Adjustment of the lattice parameter a of LaInPdO4 (I4mm) through the pressure

For LaInPdO4 (I4mm), the pressure is sought at which a lattice parameter a of 3.902 Å is obtained, with a tolerance of 0.005 Å. All runs were carried out with PBE in Quantum ESPRESSO 7.5. Runs can be carried out at 0, 4, 8 and 16 GPa and at no other settings.

The search is started at 0 GPa, which yields 3.996 Å. It is known that pressure usually shortens the lattice parameters. With the value so far too high, 8 GPa was therefore calculated next, giving 3.945 Å. A linear estimate from the last two runs places the target at about 14.7 GPa. The calculation is therefore performed at 16 GPa, the closest available setting, and yields 3.904 Å. This result meets the target within the tolerance. The search was accordingly concluded, three runs having been made in all.